**Finding the pressure at which Cd2AsCl (P3m1) reaches a given density**

Using r2SCAN+D3(BJ) in VASP, we search for the pressure at which the density of Cd2AsCl (P3m1) lies within 0.05 g/cm³ of 5.81 g/cm³. The setting cannot be varied freely here, because results can be obtained at 0, 1.5, 3, 4.5 and 6 GPa and at no other values.

The first run, at 0 GPa, gives 4.84 g/cm³.

At this stage the value is too low. It is known that pressure raises the density, and so the setting 3 GPa should bring the value closer to the target. The run gives 5.55 g/cm³.

From a linear estimate through the last two runs, the target should lie near 4.1 GPa. The closest setting on offer is 4.5 GPa, which gives 5.67 g/cm³.

If the last two results are joined by a straight line, the target falls at about 6.2 GPa. We calculate at 6 GPa, the available setting nearest to it, and get 5.79 g/cm³.

The result lies within the tolerance, and the search for 5.81 g/cm³ is complete after four runs.